# Biaxial strain in the (001) plane needed for a given volume per atom in SiSn3C4 (P-43m)

At which biaxial strain in the (001) plane does SiSn3C4 (P-43m) reach a volume per atom of 14.32 Å³, within 0.02 Å³? Runs with PET-OMAD-S in UPET 0.3.1 answer this. Only -0.75, 0, +0.75 and +1.5 % are open for calculation.

The starting run, at +0.75 %, yields 14.44 Å³. As stretching a crystal usually gives it more volume, a value that is too high calls for a step toward -0.75 %. That run gives 14.21 Å³.

The last two runs put the target at about -0.03 % on a straight line. The closest setting, 0 %, gives 14.33 Å³. That meets the target of 14.32 Å³ within tolerance. Search closed after three runs.